I looked for the biaxial strain in the (001) plane that gives KLiTe (P4/nmm) a density of 3.242 g/cm³, allowing 0.008 g/cm³ either way. The calculations use r2SCAN+D3(BJ) in GPAW. The available runs cover -1.5, 0, +1.5 and +3 % and nothing in between.

The first run, at 0 %, gives 3.293 g/cm³. At this point the value was too high, and it is known that stretching a crystal usually lowers its density. Following that, I tried +3 %, which gave 3.182 g/cm³. From a straight line through the last two runs I expect the target near +1.4 %, so I go to +1.5 %, the closest available. The result is 3.238 g/cm³. That is close enough, so no further runs were needed.